This search covers 10 films that contain silicon. The target is an ionisation energy of 7.45 eV, with a tolerance of 0.10 eV, and I calculate the candidates singly with LDA in SIESTA. The crystal structures used here had already been relaxed with PBE before I ran these calculations. I start from earlier calculations, which give the band gap for every candidate:

| candidate | crystal structure | film | band gap (eV) |
|---|---|---|---|
| Si7Ge(010) | Cmm2 | 4.7 Å, H-capped | 1.028 |
| HfSiC2(11-20) | P6_3mc | 6.6 Å | 0.848 |
| SiGe(11-20) | P3m1 | 7.9 Å, H-capped | 1.196 |
| SiGe2Sn(11-20) | R3m | 8.4 Å, H-capped | 0.916 |
| CdSiO3(100) | C2/m | 20.2 Å | 1.922 |
| ZnSiN2(11-20) | R3m | 4.6 Å | 1.030 |
| ZrSiO4(001) | I4_1/a | 8.0 Å | 3.915 |
| SiGe5(11-20) | P3m1 | 6.1 Å, H-capped | 1.245 |
| FeSiO3(001) | C2/c | 5.0 Å | 0.300 |
| Si3N4(0001) | P6_3/m | 7.3 Å | 1.714 |

Earlier results for films that contain silicon show that those with a larger band gap mostly have a higher ionisation energy, and I used this to guide my choice. The first candidate is ZrSiO4(001), with an ionisation energy of 7.66 eV. Since the result is too high, I moved to CdSiO3(100), whose band gap is smaller at 1.922 eV. The result is 7.40 eV. With this result, I have found the crystal I was looking for, after two runs.